The task is to find a crystal with a maximum zone-centre phonon frequency without LO shift of 354.78 cm⁻¹ among 10 crystals of space group Pm. A result within 20.00 cm⁻¹ counts. We run MACE-MPA-0 in MACE, one candidate at a time. We already know the volume per atom of every candidate from earlier calculations. Here they are.

```
candidate	volume per atom (Å³)
CoPtIr2Si4	14.05
CrFe3NiPt	12.46
NaLiSc2Hf4O12	11.91
Zn2CdCuO4	13.26
CrFeB7C	7.13
Si2Ge3PbN8	12.79
TiNi3Si3Ge	13.35
PdPt3Si4	15.08
Mg4CdPdAs4	21.07
Ti2Nb2CN	13.26
```

We can use a trend seen in crystals of space group Pm. Those with a larger volume per atom mostly have a lower maximum zone-centre phonon frequency without LO shift.

Our first calculation is for CoPtIr2Si4. It gives 424.97 cm⁻¹.

Since the value exceeds the target, the next candidate should have a larger volume per atom. This is PdPt3Si4, at 15.08 Å³, which yields 362.29 cm⁻¹.

So this is the crystal that matches the target of 354.78 cm⁻¹. The search ends.